I searched 11 crystals that contain indium for a band gap of 3.48 eV, allowing 0.10 eV. The calculations were made with LAK in VASP, one candidate after another. The crystal structures had been relaxed beforehand with PBE. The known values of mean atomic mass for the candidates are these:

```json
[
  {"candidate": "Al3GaInAs3P2", "structure": "Cm", "mean atomic mass (u)": 55.22},
  {"candidate": "HfIn2SiO7", "structure": "Cm", "mean atomic mass (u)": 49.84},
  {"candidate": "ScAlInN3", "structure": "Imm2", "mean atomic mass (u)": 38.13},
  {"candidate": "Sc2Al2GaInN6", "structure": "C2", "mean atomic mass (u)": 34.37},
  {"candidate": "GaIn2SbAs2", "structure": "P3m1", "mean atomic mass (u)": 95.16},
  {"candidate": "GaInAs2", "structure": "R3m", "mean atomic mass (u)": 83.60},
  {"candidate": "ScInN2", "structure": "P4/mmm", "mean atomic mass (u)": 46.95},
  {"candidate": "Al2InN3", "structure": "I4/mmm", "mean atomic mass (u)": 35.13},
  {"candidate": "Al3InO6", "structure": "Cm", "mean atomic mass (u)": 29.18},
  {"candidate": "InBAsP", "structure": "I2_12_12_1", "mean atomic mass (u)": 57.88},
  {"candidate": "In5Sb3As2", "structure": "I-4m2", "mean atomic mass (u)": 108.92}
]
```

For crystals that contain indium, earlier results indicate that the band gap is mostly smaller where the mean atomic mass is higher. The choice of candidates followed this.

1. Starting with Al3GaInAs3P2, I obtained a band gap of 2.14 eV.
2. That is too low, so I took a crystal with a lower mean atomic mass next: Al3InO6, with a mean atomic mass of 29.18 u. It gave 3.42 eV.

This is the crystal sought. The search took two runs in total.